Goal: an electron affinity of 2.3 eV, within 0.2 eV, among 11 films with (100) faces that contain oxygen. One candidate per run, calculated with PBEsol in GPAW.

Earlier calculations give the band gap of each candidate:

```
candidate,crystal structure,film,band gap (eV)
ZrTiO4(100),C2/m,12.1 Å,3.091
SiGeO4(100),Cmmm,12.1 Å,2.845
TiGeO4(100),Imm2,7.4 Å,3.574
Li2CdSiO4(100),C2/m,19.2 Å,2.029
SnO2(100),I4/m,10.7 Å,0.820
HfSiO4(100),P-42_1m,9.0 Å,4.360
TaBO4(100),I4_1/amd,9.3 Å,2.958
ZnO(100),P4_2/mnm,5.5 Å,1.376
Ga2O3(100),–,"12 Å, Ga at the surface",2.137
SiO2(100),P2_1,4.4 Å,5.521
HfGeO4(100),Cmmm,9.7 Å,0.641
```

Among films with (100) faces that contain oxygen, earlier results show that a larger band gap mostly goes with a smaller electron affinity. This guides the choice of candidates.

1. Starting with Li2CdSiO4(100), the result is 0.6 eV.
2. Next, with a smaller band gap: HfGeO4(100) (0.641 eV), giving 7.1 eV.
3. The linear estimate from the last two results is a band gap of about 1.666 eV. The closest candidate left is ZnO(100), at 1.376 eV, which gives 4.1 eV.

After three runs, the search stops with no crystal found. The results and the guiding rule place the required band gap between 1.376 eV and 2.029 eV. None of the remaining candidates lies there, and the nearest value obtained is 0.6 eV, for Li2CdSiO4(100).